I look for an electron affinity of 3.949 eV, within 0.020 eV, among 10 films that contain phosphorus. The calculations are done with PBE in CP2K 2026.2, one crystal at a time. The geometries used here come from an earlier relaxation with PBEsol, which is a different method.

Here is the band gap of each candidate, as found in earlier calculations.

| candidate | crystal structure | film | band gap (eV) |
|---|---|---|---|
| In3SbP2(100) | I-4m2 | 4.3 Å | 1.072 |
| B2PN(11-20) | P3m1 | 8.6 Å | 0.839 |
| In5SbAs2P2(100) | I-4m2 | 8.6 Å | 0.724 |
| Al3Ga2As3P2(11-20) | R3m | 4.0 Å | 1.879 |
| Ga5As3P2(11-20) | R3m | 7.9 Å | 1.073 |
| In3AsPN(11-20) | P3m1 | 4.0 Å | 1.601 |
| AlInP2(11-20) | R3m | 8.0 Å | 1.488 |
| Al6SbAs3P2(10-10) | P31m | 18.1 Å | 1.483 |
| Al6Sb3As2P(010) | Cm | 18.7 Å | 0.450 |
| GaAlP2(11-20) | R3m | 5.8 Å | 0.458 |

I rely on a pattern seen earlier for films that contain phosphorus: those with a larger band gap mostly show a smaller electron affinity. I start with B2PN(11-20), whose electron affinity comes out at 3.892 eV. The result is too low. The next candidate should have a smaller band gap, so I take In5SbAs2P2(100), with 0.724 eV, and obtain 3.945 eV. This is close enough to the target of 3.949 eV, so I stop here with this crystal after two runs.